The question was which of these 15 crystals that contain strontium has a Young's modulus of 40.7 GPa, give or take 7.0 GPa. I ran the candidates one by one with MACE-MPA-0 in MACE 0.3.16. Below is what earlier calculations give for the volume per atom of each candidate.

| candidate | structure | volume per atom (Å³) |
|---|---|---|
| Sr6Si2SO | C2/m | 29.52 |
| SrSn2Pb | P4/mmm | 30.08 |
| BaSrCa2Sb2O | Imm2 | 29.99 |
| SrHfNi2Sb2 | R3m | 22.65 |
| Sr2TiGeO6 | Fm-3m | 11.76 |
| Sr2HgBi2 | Ibam | 36.75 |
| SrZr2SnO6 | Pmm2 | 15.03 |
| Sr8Au5Pt3As8 | Amm2 | 24.79 |
| Ba2SrCa15 | C2/m | 45.12 |
| SrGeS3 | cubic perovskite | 22.33 |
| SrMgCuP2 | P3m1 | 21.42 |
| SrLaSi4 | P2/c | 22.03 |
| Sr2CaSe3 | P-3m1 | 29.68 |
| Sr2FeBiO6 | Fm-3m | 13.86 |
| Sr2HfPbO6 | P4/mmm | 14.89 |

For crystals that contain strontium, earlier results show a clear trend. A larger volume per atom usually means a lower Young's modulus. So I picked candidates with that in mind.

Ba2SrCa15 came first, with a result of 18.4 GPa. The value was too low, so the next candidate needed a smaller volume per atom. Sr2HgBi2 has 36.75 Å³. Its result was 24.4 GPa. A straight line through the two latest results hits the target at a volume per atom of about 14.01 Å³. The best match left is Sr2FeBiO6, at 13.86 Å³, and it gave 178.9 GPa. Too high. Next was SrSn2Pb, with a larger volume per atom of 30.08 Å³. The result was 47.0 GPa. This one fits, so I stopped here.